For Sr3ZrTi2O9 (P4/mmm), we look for the pressure that gives a volume per atom of 12.5 Å³, accepting a deviation of 0.1 Å³. The runs are done with VASP at the PBE level. The runs can only be carried out at the following settings: 0, 2, 4 and 8 GPa.

Run 1 is made at 0 GPa. Result: 13.1 Å³. Known from physics: pressure lowers the volume per atom. With the current value too high, the search moves to 4 GPa and obtains 12.8 Å³. The last two runs, joined by a straight line, point to roughly 8.0 GPa. At 8 GPa, the nearest setting available, the result is 12.5 Å³. The target is reached within the tolerance after three runs, and the search is complete.